**Determination of the strain along [100] under uniaxial stress at which ZrGe2 (Cmcm) attains a specified density**

A value of the strain along [100] under uniaxial stress is sought for which ZrGe2 (Cmcm) has a density of 7.184 g/cm³, within 0.006 g/cm³. The density is calculated with MACE-MPA-0 using MACE. No settings other than 0, +1.2, +2.4 and +3.6 % are available for runs.

At +1.2 %, a value of 7.142 g/cm³ is obtained. The current value being too low, the next setting is taken on the side indicated by the fact that stretching a crystal usually lowers its density. At 0 %, 7.184 g/cm³ is found. The tolerance is met, and no further runs are needed. In all, two runs were made.